Here we're looking for the pressure that gives CF4 (C2/c) a band gap of 10.216 eV, within 0.020 eV. The calculations are done with MS2 in VASP 6.6.1. Before any of this, the crystal structures were relaxed using HSE06+D3. We can only run it at 0, 0.5, 1 and 1.5 GPa, so those are the settings to pick from.

At 0 GPa, the result is 9.979 eV. Here the first run already used the outermost setting and landed too low. With only one side left to try, we take 0.5 GPa, and the result is 10.123 eV. If you draw a straight line through the last two points, it reaches the target near 0.82 GPa. So we go to 1 GPa, the closest available, and get 10.218 eV. That's within the tolerance of the target, so we can stop here.